This section searches 14 crystals of space group P-42_1m for an effective hole mass of 2.864 mₑ within 0.060 mₑ. Each candidate is calculated in turn with r2SCAN in VASP.

Earlier calculations give the minimum direct gap of each candidate, as the following table lists.

| candidate | minimum direct gap (eV) |
|---|---|
| Ba2ZnGe2O7 | 3.90 |
| Ba2MgGe2O7 | 4.47 |
| HfTiO4 | 2.84 |
| ZrHfO4 | 4.31 |
| Ba2CdGe2O7 | 3.60 |
| SnSiO4 | 2.86 |
| MgAs2O6 | 0.80 |
| TiGeO4 | 1.97 |
| HfGeO4 | 3.21 |
| GeSnO4 | 1.78 |
| WSe3 | 1.11 |
| ZrGeO4 | 3.16 |
| HfSiO4 | 3.71 |
| HfSnO4 | 3.35 |

Earlier results establish a rule that holds for crystals of space group P-42_1m: the minimum direct gap and the effective hole mass mostly rise together. This rule steers the search.

1. The first candidate is Ba2MgGe2O7, and its effective hole mass comes out as 7.865 mₑ.
2. Since the result is too high, the next candidate has a smaller minimum direct gap. We choose WSe3 (1.11 eV) and obtain 1.079 mₑ.
3. A straight line through the last two results puts the target at a minimum direct gap of about 1.99 eV. Of the remaining candidates, TiGeO4 comes closest, with 1.97 eV, and gives 1.636 mₑ.
4. From a linear estimate through the last two results, the target lies at a minimum direct gap of about 3.87 eV. The closest remaining crystal, Ba2ZnGe2O7 (3.90 eV), gives 3.086 mₑ.
5. A linear estimate from the last two results places the target near a minimum direct gap of 3.60 eV. The nearest remaining candidate is Ba2CdGe2O7 (3.60 eV), which yields 2.882 mₑ.

The result matches the target within the tolerance, which identifies this crystal as the one sought.